We looked for an effective electron mass of 0.22 mₑ, within 0.01 mₑ, among 10 crystals of space group C2/m. One candidate at a time was calculated with PBE+D3(BJ) in CP2K. The table below lists the band gap of each candidate, taken from earlier calculations.

\begin{tabular}{lr}
\hline
candidate & band gap (eV) \\
\hline
Li2CdGeO4 & 1.85 \\
Zn2Sn3O8 & 1.17 \\
Mg3SbAs & 0.36 \\
Cs3I2Br & 3.80 \\
Mg2ZnCl6 & 4.57 \\
CaMg2Cl6 & 5.09 \\
Li2MgGeO4 & 3.27 \\
BaSrCa4F12 & 6.94 \\
K4AgAuBi2 & 1.10 \\
MgZnH4O4 & 3.00 \\
\hline
\end{tabular}

In earlier results for crystals of space group C2/m, crystals whose band gap is larger mostly have a larger effective electron mass. We rely on this trend when selecting candidates.

We started with K4AgAuBi2, which gave 0.27 mₑ.

Since the value was above the target, we chose a crystal with a smaller band gap. The choice was Mg3SbAs, at 0.36 eV, which gave 0.22 mₑ.

It is therefore the crystal that was looked for. The search required two runs.